**The transverse speed of sound across crystals that contain aluminium and how to hit a target**

To find which of 15 crystals that contain aluminium has a transverse speed of sound of 2.316 km/s within 0.100 km/s, we run r2SCAN calculations in the unnamed plane-wave code, one candidate at a time.

The table below summarizes what earlier calculations give for the mean nearest-neighbour distance of each candidate.

\begin{tabular}{lrr}
\hline
candidate & structure & mean nearest-neighbour distance (Å) \\
\hline
TaAlNiRu & P4mm & 2.594 \\
AlGa3P4 & P-4m2 & 2.363 \\
TiAlIr2 & P4/mmm & 2.661 \\
TiAlCu & I4mm & 2.594 \\
Al2InN3 & P-3m1 & 2.096 \\
Al4As3P & Amm2 & 2.418 \\
Al5InP6 & P31m & 2.382 \\
AlGaIn2As2P2 & Fmm2 & 2.457 \\
AlInBi2 & Amm2 & 3.016 \\
AlGa2In3P6 & P31m & 2.414 \\
NbAlC2 & P3m1 & 2.053 \\
InAlSb2 & P3m1 & 2.728 \\
Al3As2P & I-4m2 & 2.421 \\
AlBO3 & R-3c & 1.487 \\
ScAlIn2O6 & P-6m2 & 2.001 \\
\hline
\end{tabular}

Earlier work on crystals that contain aluminium suggests a helpful rule for them: where the mean nearest-neighbour distance is larger, the transverse speed of sound is mostly lower. This guides the choice.

1. We begin with ScAlIn2O6, whose transverse speed of sound comes out as 3.691 km/s.
2. With the result above the target, we try Al3As2P, whose mean nearest-neighbour distance of 2.421 Å is larger. Its result is 3.789 km/s.
3. Contrary to expectation, Al3As2P takes us further from the target. The mean nearest-neighbour distance is evidently not the whole story, and the search continues. Since the result is above the target, the next candidate should have a larger mean nearest-neighbour distance. We pick AlInBi2 (3.016 Å), which gives 1.671 km/s.
4. A linear estimate from the last two results points to a mean nearest-neighbour distance near 2.835 Å. The nearest remaining candidate is InAlSb2, at 2.728 Å, which yields 2.315 km/s.

This crystal fits the target of 2.316 km/s, which ends the search.